Screening crystals that contain carbon to match a target minimum direct gap

Which of 8 crystals that contain carbon had a minimum direct gap of 1.228 eV, within 0.100 eV? To find out, we calculated the minimum direct gap of one candidate at a time, using HSE06@PBE in GPAW. Before these calculations, the crystal structures had been relaxed with PBE+D3(BJ). We already had the mean atomic mass of all candidates, as shown in the table below.

```
candidate         mean atomic mass (u)
SiC (P6_3/mmc)                      20
NaH4C3N3O4 (P-1)                    11
Si2CO2 (I-4m2)                      20
HC (P-3m1)                           7
Si4PbC7 (P-6)                       34
GaBiCS (R3m)                        81
Sn2CO2 (I-4m2)                      56
SiC (P6_3mc)                        20
```

Our choice was guided by earlier results for crystals that contain carbon. In those, a higher mean atomic mass had mostly come with a smaller minimum direct gap.

Our first calculation was for HC, which gave 4.858 eV.

The last value was too high, so we looked for a higher mean atomic mass. With 56 u, Sn2CO2 fit, and it gave 1.253 eV.

This crystal met the target of 1.228 eV within the tolerance, so we stopped.